### Finding the biaxial strain in the (0001) plane that gives Na6S5O (P31m) a target density

This search looks for the biaxial strain in the (0001) plane that brings the density of Na6S5O (P31m) to 2.053 g/cm³, to within 0.008 g/cm³, using PBEsol calculations in VASP 6.6.1. The set of permitted settings is limited to 0, +1.2, +2.4 and +3.6 %.

The first run, at 0 %, gives 2.095 g/cm³. +1.2 % is chosen next because the value is too high and stretching a crystal usually lowers its density. The calculation returns 2.052 g/cm³.

With this result inside the tolerance, the workflow finishes after two runs. An interpolation between the runs puts the exact target of 2.053 g/cm³ near +1.17 %.